At which share of V replaced by Nb does the density of states near the Fermi level of V (bcc) come to 1.550 states/eV per atom, within 0.003 states/eV per atom? We determine this with PBEsol in Quantum ESPRESSO. Only the settings 0, 25, 50, 75 and 100 % are open to calculation.

A first calculation at 50 % gives 1.542 states/eV per atom.

This lies below the target, and a single run does not show which way to go, so we make a second run at 0 %, which gives 1.568 states/eV per atom.

From a linear estimate through the last two runs, the target lies at about 35 %. The closest setting we can use is 25 %, which gives 1.555 states/eV per atom.

The target of 1.550 states/eV per atom lies between the results for 25 % and 50 %, two neighbouring settings, but neither result falls within the tolerance. The closer of the two is 25 %, with 1.555 states/eV per atom. A straight line between both results reaches the target at about 35 %.